For TiH2 (I4/mmm), the share of Ti replaced by Hf is adjusted until the calculated density of states near the Fermi level lies within 0.01 states/eV per atom of 0.31 states/eV per atom. All runs use PBEsol in VASP. Only the settings 0, 25, 50, 75 and 100 % can be computed.

A first calculation at 75 % returns 0.26 states/eV per atom. Since the result lies below the target and one run fixes no direction, a further run is made at 50 %. It yields 0.31 states/eV per atom. The tolerance is met, and no further runs are needed. The search took two runs.